## The share of Ge replaced by Si at which Ge (diamond) reaches a target mean nearest-neighbour distance

The aim is to find the share of Ge replaced by Si that gives Ge (diamond) a mean nearest-neighbour distance of 2.374 Å, to within 0.004 Å. We run calculations with PBE in VASP to find it. Only the following settings are possible for the runs: 0, 37.5, 50, 87.5 and 100 %.

At 37.5 %, the first run gives 2.434 Å.

The value is too high. With only one run, we do not know which direction helps. We try 0 % next and get 2.494 Å.

Fitting a straight line to the last two runs, we expect the target at about 75 %. We run at 87.5 %, as close as we can get. The result is 2.377 Å.

This is within the tolerance, and the search is finished.